Finding the pressure that gives TiSiO4 (F-43m) a chosen mean nearest-neighbour distance

This search looks for the pressure that gives TiSiO4 (F-43m) a mean nearest-neighbour distance of 1.637 Å, to within 0.002 Å. Each run is a PBEsol calculation in VASP 6.6.1. Calculations are available only at 0, 1.5, 3 and 6 GPa.

At 0 GPa, the first result is 1.655 Å.

The last result was too high. In general, pressure usually brings the atoms closer together. This led to 1.5 GPa as the next setting, with a result of 1.649 Å.

The last run came closer without reaching the target. The search continues to 6 GPa. This yields 1.630 Å.

A straight line through the last two runs reaches the target at about 4.3 GPa. The nearest available setting is 3 GPa. It gives 1.642 Å.

Neither 3 GPa nor 6 GPa gives a result within the tolerance, although the target of 1.637 Å lies between them. They are neighbouring settings. The closer value, 1.642 Å, belongs to 3 GPa. A straight line between the two results reaches the target at about 4.2 GPa.